## Search among crystals of three elements for a target density

This section looks for a density of 6.6 g/cm³ among 14 crystals of three elements, with a tolerance of 0.2 g/cm³. Calculations use r2SCAN+rVV10 in VASP and are done one by one. The mean atomic mass of each candidate is already known. It is listed below.

| candidate | structure | mean atomic mass (u) |
|---|---|---|
| W2Se3S | P2_1/m | 106.11 |
| GeBi2Te4 | I-4m2 | 143.00 |
| SnPbTe3 | R3m | 141.74 |
| Ge3Bi2Te6 | R3m | 127.40 |
| VMo3Se8 | Imm2 | 80.88 |
| CuPd2Sn | Heusler | 98.77 |
| Mg2TeSe | P-4m2 | 63.80 |
| CrSiS3 | R-3 | 35.25 |
| CdPbO2 | P4mm | 87.90 |
| V2AlO4 | spinel | 27.55 |
| ReTeS | P6_3mc | 115.29 |
| NbMo2S6 | Cm | 53.02 |
| Re2SeS3 | P3m1 | 91.26 |
| Ga3AsP2 | P3m1 | 57.67 |

In earlier results for crystals of three elements, mean atomic mass and density mostly rise together. We pick candidates with this in mind.

We start with Ga3AsP2, which gives 4.6 g/cm³.

Too low. Next is Re2SeS3, whose mean atomic mass is higher at 91.26 u. The result is 8.2 g/cm³.

From a straight line through the last two points, the target lies near a mean atomic mass of 76.33 u. We take VMo3Se8, at 80.88 u, and get 6.5 g/cm³.

This meets the target of 6.6 g/cm³. The search ends here.